Determination of the biaxial strain in the (001) plane at which NiO (rock salt) attains a prescribed density

It is asked at which biaxial strain in the (001) plane the density of NiO (rock salt) reaches 6.654 g/cm³, within 0.010 g/cm³. The question is answered by calculations with revTPSS in VASP. The settings open to calculation are restricted to -0.8, 0, +0.8 and +1.6 %.

A value of 6.795 g/cm³ results from the first run, at −0.8 %. Because the current result is too high and stretching a crystal usually lowers its density, the search proceeds to +0.8 %. The value found there is 6.657 g/cm³. The tolerance is thereby met, and no further runs are needed.